Search among crystals that contain molybdenum for a given shear modulus

A shear modulus of 183.12 GPa, within 6.00 GPa, is the target for a search among 14 crystals that contain molybdenum. The calculations use PET-OMat-S in UPET 0.3.1, one candidate after another.

The table gives the formation energy of the candidates, known from earlier calculations.

```
candidate    structure  formation energy (eV/atom)
Ta2WMoN4         P-6m2                     −0.7319
W3MoN4            P3m1                     −0.1936
Ti2CuMo         P4/mmm                     −0.1397
CoPt2Mo3Si3       P3m1                     −0.1375
VCo2Ni2Mo           C2                     −0.0767
CrMoSi2           P2_1                     −0.2898
Ti4MoAs4C         P3m1                     −0.5388
Hf2NbMo3N6       P-62m                     −0.9144
TaNbAgMo3         Cmm2                      0.1187
HfTiV2Mo8         Pmm2                      0.1446
MoSi2           P6_222                     −0.4488
VCo4Mo3Si4       P-43m                     −0.3034
VMoN2             Imm2                     −0.8701
Nb2WMo3           Cmm2                     −0.0256
```

For crystals that contain molybdenum, earlier results link a higher formation energy to a lower shear modulus in most cases. The choice of the next candidate follows this trend.

The search starts with MoSi2, which gives 136.86 GPa. The value is too low. With a lower formation energy of −0.7319 eV/atom, Ta2WMoN4 is next and gives 179.86 GPa. This is the crystal that was looked for, and the search stops here.